# Selection of a crystal with a given volume per atom from crystals that contain cadmium

Sought is a crystal among 9 crystals that contain cadmium whose volume per atom is 13.717 Å³ (within 0.500 Å³). Candidates are calculated one after the other with MACE-MPA-0, using MACE.

The candidates are listed with their known mean atomic mass.

```
candidate    structure  mean atomic mass (u)
ZnCdSn2Sb4         I-4                 112.8
TiCdAg2O4        P-3m1                  55.0
Zn3CdS4           P3m1                  54.6
Mg3Zn3Cd2O8       P3m1                  38.9
Mg2CdPb           Pmm2                  92.1
CdCu2SnSe4       I-42m                  84.3
ZnCdSe2            R3m                  83.9
CdCu2SiSeS3         Cm                  55.3
Cd2Ag3BiO6        C2/m                  71.1
```

Earlier results for crystals that contain cadmium show that those with a higher mean atomic mass mostly have a larger volume per atom. This was used to guide the choice of candidates.

1. For Mg2CdPb, the first candidate, a volume per atom of 24.348 Å³ is calculated.
2. Too high a value is found, so the search moves to a lower mean atomic mass. For TiCdAg2O4, with 55.0 u, 13.988 Å³ is obtained.

Since the result lies within the tolerance of the target, the search among the crystals is ended here, after two runs.